**Search for the biaxial strain in the (001) plane that yields a target volume per atom in Mn2FeNi9 (Cmmm)**

The biaxial strain in the (001) plane at which the volume per atom of Mn2FeNi9 (Cmmm) reaches 10.554 Å³, within 0.020 Å³, is determined from PBEsol calculations performed with Quantum ESPRESSO. No settings other than -2, -1, 0, +1 and +2 % were available for the calculations.

An initial run at −1 % yields 10.641 Å³. The current value was too high. Given that stretching a crystal usually gives it more volume, a run at −2 % was carried out, and 10.541 Å³ was found. The result falls within the tolerance, and the search was terminated at this point. An interpolated setting of about −1.87 % is obtained for a value of exactly 10.554 Å³.